**Step by step: reaching a chosen lattice parameter a in Hf3Nb5N8 (Amm2) by changing the share of N replaced by C**

Using PET-MAD-S 1.6 in UPET, we calculate the lattice parameter a of Hf3Nb5N8 (Amm2) at several settings of the share of N replaced by C, looking for the one that gives 4.53 Å within 0.01 Å. Runs are available at 0, 25, 62.5, 87.5 and 100 % and at no other settings.

The first run, at 62.5 %, gives 4.50 Å. The value is below the target, but a single run does not show the direction. A second run at 100 % gives 4.53 Å. That is within the tolerance, and no further runs are needed.